The question for GaAlN2 (R-3m) is at which strain along [0001] under uniaxial stress its phonon-limited hole mobility at 300 K along the stress reaches 12.4 cm²/(V s), within 1.0 cm²/(V s). We are answering it with PBEsol calculations in Quantum ESPRESSO. Mobilities combine HSE06 bands (VASP) with GGA electron–phonon couplings (Quantum ESPRESSO). We can carry out the calculations at -0.8, 0, +0.8 and +1.6 %, and at no other settings.

We started at -0.8 % and got 89.8 cm²/(V s). A value that is too high from the very end of the range narrows things down to one side. Our next run therefore used +0.8 %, and it returned 14.8 cm²/(V s).

Right direction, not far enough yet. Going on to +1.6 %, we get 12.2 cm²/(V s). With that inside the tolerance, we can stop. The search used three runs altogether.